Calculations with PBE in VASP 6.6.1 were performed for one candidate at a time, in order to identify among 12 crystals of space group Pmm2 that contain antimony one whose density of states near the Fermi level is 0.360 states/eV per atom, within 0.010 states/eV per atom. Values of the mean nearest-neighbour distance, obtained in earlier calculations, are available for all candidates and are listed below.

| candidate | mean nearest-neighbour distance (Å) |
|---|---|
| Mg3Pt3SnSb | 2.75 |
| AlBSbP | 2.20 |
| KYPt2Sb2 | 2.82 |
| InAlSb2 | 2.95 |
| ZnPbSbP | 2.56 |
| AlBSbN | 1.90 |
| AlIn3Sb3N | 2.59 |
| KYGa2Sb2 | 2.91 |
| AlBSbAs | 2.31 |
| CuAg5Sb2 | 2.92 |
| GaSbAsN | 2.24 |
| ZnSnSbP | 2.53 |

Among crystals of space group Pmm2 that contain antimony, a larger mean nearest-neighbour distance has been found in earlier results to go mostly with a higher density of states near the Fermi level, and the choice of candidates was guided accordingly.

The search was begun with Mg3Pt3SnSb, for which 0.335 states/eV per atom was obtained. This result is too low, so a candidate with a larger mean nearest-neighbour distance was taken next: KYPt2Sb2, with a mean nearest-neighbour distance of 2.82 Å. It gave 0.335 states/eV per atom. A crystal with a larger mean nearest-neighbour distance was needed after this low value, and KYGa2Sb2, at 2.91 Å, was calculated, giving 0.354 states/eV per atom. With this, the sought crystal was found after three runs in total.